## Finding the biaxial strain in the (111) plane that gives CeO2 (fluorite) a chosen static permittivity

For CeO2 (fluorite) we are looking for the biaxial strain in the (111) plane that gives a static permittivity of 29.93, with a tolerance of 0.07. The calculations use PBEsol in VASP 6.6.1. Keep in mind that runs are possible only at 0, +0.5, +1 and +1.5 %, and at no other setting.

At 0 %, our first calculation comes out at 29.14. Since the first run sat at one end of the range and its value was already too low, there is only one direction left to go. So we move to +1 %, which gives 29.98. This one is on target: +1 % gives 29.98. In all, we needed two runs.